## Screening films that contain tin for a given surface energy

Which of 10 films that contain tin has a surface energy of 1.766 J/m², within 0.050 J/m²? To answer this, I calculated the surface energy of one candidate after another with PBEsol in GPAW.

For reference, the candidates and their mean nearest-neighbour distance, known from earlier calculations, are:

<table>
<tr><th>candidate</th><th>crystal structure</th><th>film</th><th>mean nearest-neighbour distance (Å)</th></tr>
<tr><td>Ti2HgSn(110)</td><td>Pmmm</td><td>9.7 Å</td><td>2.865</td></tr>
<tr><td>CuAgPdSn(100)</td><td>Pmn2_1</td><td>4.5 Å</td><td>2.657</td></tr>
<tr><td>Sn3Te2Se(10-10)</td><td>P-3m1</td><td>3.8 Å</td><td>2.844</td></tr>
<tr><td>Ag3Sn(100)</td><td>Pmmn</td><td>9.6 Å</td><td>2.902</td></tr>
<tr><td>TiCo2Sn(110)</td><td>Heusler</td><td>8.5 Å</td><td>2.453</td></tr>
<tr><td>SnSe(110)</td><td>rock salt</td><td>12.6 Å</td><td>2.783</td></tr>
<tr><td>Si3GeSnC3(010)</td><td>Cm</td><td>10.3 Å</td><td>1.958</td></tr>
<tr><td>NiAuPdSn(11-20)</td><td>P3m1</td><td>4.0 Å</td><td>2.511</td></tr>
<tr><td>Sn3N4(0001)</td><td>P6_3/m</td><td>5.2 Å</td><td>2.007</td></tr>
<tr><td>TiFe2Sn(110)</td><td>Heusler</td><td>6.3 Å</td><td>2.529</td></tr>
</table>

Among films that contain tin, a larger mean nearest-neighbour distance has mostly gone with a lower surface energy in earlier results, and I chose candidates accordingly.

The first candidate is Si3GeSnC3(010), whose surface energy comes out as 1.887 J/m². Since the result exceeds the target, the next candidate has a larger mean nearest-neighbour distance. I took Sn3N4(0001) (2.007 Å) and obtained 1.732 J/m². This crystal is therefore the one I was looking for.